### A search through films that contain chromium for a wanted value of surface energy

Calculations with SevenNet-l3i5 in SevenNet, one candidate at a time, are used to find which of 9 films that contain chromium has a surface energy of 3.348 J/m², within 0.090 J/m².

Earlier calculations give the mean nearest-neighbour distance of each candidate, listed in the table below.

| candidate | crystal structure | film | mean nearest-neighbour distance (Å) |
|---|---|---|---|
| Cr3Te2Se(11-20) | P-6m2 | 3.8 Å | 2.672 |
| CrTe(001) | rock salt | 8.6 Å | 2.784 |
| Cr2Al(110) | I4/mmm | 6.2 Å | 2.393 |
| CrCuS2(11-20) | R3m | 3.5 Å | 2.258 |
| Nb2Cr2CN(110) | P4mm | 4.3 Å | 2.020 |
| CrMoCN(11-20) | P3m1 | 7.0 Å | 1.912 |
| CrWB2(010) | Amm2 | 6.1 Å | 1.992 |
| CrNiTe2(010) | Imm2 | 5.7 Å | 2.632 |
| Cr2In(110) | I4/mmm | 6.4 Å | 2.478 |

Since earlier results for films that contain chromium show the surface energy mostly falling as the mean nearest-neighbour distance rises, we choose candidates with this in mind.

1. A calculation for Cr2In(110) comes first and yields 1.596 J/m².
2. We are below the target, so we move to CrWB2(010), with a smaller mean nearest-neighbour distance of 1.992 Å. Its result is 3.330 J/m².

Since this crystal meets the target, the search is finished after two runs.